**How the strain along [111] under uniaxial stress must be set to reach the wanted transverse strain in CdTe (zinc blende)**

We seek the strain along [111] under uniaxial stress at which CdTe (zinc blende) has a transverse strain of 0.12 % (tolerance 0.03 %). The transverse strain is calculated with bond-order, using LAMMPS. The available settings are -1, -0.5, +0.5 and +1 %. Runs cannot be performed anywhere else.

At +1 % the result is −0.27 %. So far the result is too low, and a crystal that is stretched in one direction usually shrinks across it. This points to +0.5 %, where we obtain −0.14 %. A straight line through the two latest results meets the target near −0.50 %, so the next run is at −0.5 %: 0.14 %. This is within the tolerance of the target, so the search ends here.